The aim was to find the shear strain between [001] and [110] at which the mean nearest-neighbour distance of Rb2KAsF6 (Fm-3m) reached 2.307 Å, within 0.001 Å. This was answered with PBEsol calculations in VASP 6.6.1. The set of settings was fixed in advance at 0, +0.75, +1.5 and +2.25 %, so runs could be made at these values only.

The search began at 0 %, which gave 2.326 Å.

With the first run already at the end of the available settings and its result too high, only one side was left to search. The run at +0.75 % followed and gave 2.320 Å.

A straight line through the last two runs reached the target at about +2.37 %. The nearest setting available, +2.25 %, gave 2.307 Å.

This was within the tolerance, and the search ended after three runs.